Calculations with rev-vdW-DF2 in Quantum ESPRESSO 7.5 are run on 9 sheets that contain tungsten in turn. The aim is a band gap of 1.677 eV. The tolerance is 0.070 eV.

The table below gives the known mean nearest-neighbour distance of each candidate. The values are taken from earlier calculations.

```
candidate,form,mean nearest-neighbour distance (Å)
WMoTeS3,single layer,2.463
Zr2TiWSe8,single layer,2.592
TaWTe2S2,single layer,2.540
HfWSe4,single layer,2.584
WTeS,single layer,2.536
W2SeS3,single layer,2.434
WTe2,"turned 180°, Te over a hollow",2.736
WMoS4,2 layers,2.412
WO2F2,2 layers,1.818
```

Earlier results for sheets that contain tungsten show that those with a larger mean nearest-neighbour distance mostly have a smaller band gap. This guides the choice of candidates. The search begins with TaWTe2S2, which gives a band gap of 0.000 eV. The value is too low. WO2F2 is calculated next, because its mean nearest-neighbour distance of 1.818 Å is smaller. The result is 2.576 eV. Since the value is too high, the next crystal needs a larger mean nearest-neighbour distance. WMoS4 has a mean nearest-neighbour distance of 2.412 Å. Its calculated value is 1.246 eV. The search ends without a match. The results so far and the search rule place the wanted mean nearest-neighbour distance between 1.818 Å and 2.412 Å. None of the untried candidates has a value in that range. The closest result was for WMoS4, with 1.246 eV.